We search 12 crystals that contain selenium for an effective hole mass of 0.264 mₑ, within 0.020 mₑ, running PBE in GPAW 26.7.0 on a single candidate at each step. The crystal structures come from a prior relaxation with PBEsol.

For each candidate, earlier calculations supply the minimum direct gap, shown in the table that follows.

\begin{tabular}{lrr}
\hline
candidate & structure & minimum direct gap (eV) \\
\hline
Cd2SeS & Pm & 0.810 \\
Mg3ZnSe4 & P3m1 & 1.993 \\
CaZnSe2 & P3m1 & 1.472 \\
Cd4Te3Se & P3m1 & 0.427 \\
Zn4Te3Se & P3m1 & 0.711 \\
BPSe4 & I-4 & 1.526 \\
Ge2SnTe2Se & P3m1 & 0.376 \\
BeCd3Se2S2 & P3m1 & 0.959 \\
MgZn2CdSe4 & Pm & 1.320 \\
Pb4TeSe2S & P3m1 & 0.953 \\
Zn6SeS5 & P3m1 & 1.667 \\
ZnCd3Se2S2 & Cmm2 & 0.971 \\
\hline
\end{tabular}

For crystals that contain selenium, earlier results indicate that the minimum direct gap and the effective hole mass mostly rise together. The search therefore picks candidates by their minimum direct gap. For the first candidate, Ge2SnTe2Se, the calculation yields an effective hole mass of 0.086 mₑ. Since the value is too low, the next choice is Pb4TeSe2S, with a larger minimum direct gap of 0.953 eV. The calculation returns 0.627 mₑ. A linear estimate from the last two results points to a minimum direct gap near 0.566 eV. The closest remaining candidate is Cd4Te3Se, at 0.427 eV, and it yields 0.161 mₑ. A straight line through the last two results puts the target at a minimum direct gap of about 0.543 eV. Of the remaining candidates, Zn4Te3Se comes nearest (0.711 eV) and gives 0.230 mₑ. We next calculate Cd2SeS, whose minimum direct gap of 0.810 eV lies nearest to the estimate of about 0.851 eV from a straight line through the last two results. It gives 0.271 mₑ. The search therefore ends with this crystal as the one sought.